**Screening of elemental crystals for a target Drude plasma energy**

We sought, among 11 elemental crystals, a crystal with a Drude plasma energy of 10.50 eV, within 0.20 eV. The Drude plasma energy was calculated for one candidate at a time with PW91 in VASP 6.6.1.

The table below gives the Fermi velocity of each candidate, taken from earlier calculations.

```
candidate  structure  mean Fermi velocity (×10⁵ m/s)
Pt               fcc                           4.060
Ca               fcc                           3.622
Nb               bcc                           5.471
Pd               fcc                           2.776
Si          I4_1/amd                          12.708
Cu               fcc                          10.980
Mo               bcc                           7.826
V                bcc                           3.893
Sn          I4_1/amd                          12.389
Mg               hcp                          10.399
Sc               hcp                           2.349
```

Earlier results for elemental crystals show that those with a higher Fermi velocity mostly have a higher Drude plasma energy, and this trend was used to guide the choice of candidates. The first candidate is Sc, for which the Drude plasma energy comes out at 3.84 eV. The result is under the target, so we moved to Si, a crystal with a higher Fermi velocity (12.708 ×10⁵ m/s). Its value is 10.43 eV. This is the crystal sought, identified after two runs.